The question is which of 11 crystals of the CdI2 type has a Fermi velocity of 5.85 ×10⁵ m/s, within 0.10 ×10⁵ m/s. We calculate the Fermi velocity one candidate at a time, with rev-vdW-DF2 in VASP. Each candidate's mean atomic mass is known in advance. Here they are.

```
candidate  mean atomic mass (u)
FeTe2                    103.68
SnTe2                    124.64
TaO2                      70.98
TaS2                      81.69
IrRu2                    131.45
VS2                       38.35
MgSe2                     60.75
TaSe2                    112.96
NbS2                      52.34
RuS2                      55.06
CrSe2                     69.98
```

Earlier results for crystals of the CdI2 type show that those with a higher mean atomic mass mostly have a higher Fermi velocity, and this guides the choice. Our first choice is TaS2. The result is 5.37 ×10⁵ m/s. Since the value is too low, we pick a candidate with a higher mean atomic mass. That is FeTe2, at 103.68 u, which yields 2.55 ×10⁵ m/s. FeTe2 did not behave as the rule of thumb predicts, since its result moved away from the target. So the mean atomic mass is not everything, and we continue. We are below the target, so we move to a higher mean atomic mass and take IrRu2 (131.45 u). The result is 5.90 ×10⁵ m/s. That matches the target of 5.85 ×10⁵ m/s, so this crystal is the one sought.